### The volume per atom of Zn2CdHgS4 (Cm) as a function of the biaxial strain in the (010) plane

Calculations with r2SCAN in VASP 6.6.1 are used to find a biaxial strain in the (010) plane for Zn2CdHgS4 (Cm). At that setting, the volume per atom should equal 22.534 Å³ within 0.030 Å³. Only the settings -3.6, -2.4, -1.2 and 0 % can be computed. Values between them are not available.

A first calculation at −3.6 % yields 21.829 Å³.
The current value is too low. We recall that stretching a crystal usually gives it more volume. This points to −2.4 % as the next setting, and the calculation gives 22.036 Å³.
On a linear estimate, the target lies at about +0.5 %. The nearest setting we can use is 0 %. There the value is 22.517 Å³.
The target of 22.534 Å³ is thus met. The search required three runs.